For TiSiC2 (P6_3mc), we are looking for the biaxial strain in the (0001) plane that gives a minimum optical phonon frequency of 111.1 cm⁻¹ within 0.8 cm⁻¹. Each run is a PET-MAD-S 1.6 calculation in UPET. For now, the set of settings we can run is limited to -3, -2, -1 and 0 %.

First up is the run at −1 %, which gives 123.5 cm⁻¹.

Too high so far. To see which way the value moves, we ran a second point at 0 % and got 127.1 cm⁻¹.

That moved us away from the target, so we turned around and ran −3 %, which gives 111.2 cm⁻¹.

This meets the target of 111.1 cm⁻¹ within the tolerance, and the search is finished.

Below is the complete list of runs, kept in the order they were made.

```
strain (%)	min. optical phonon at Γ (cm⁻¹)
-1	123.5
0	127.1
-3	111.2
```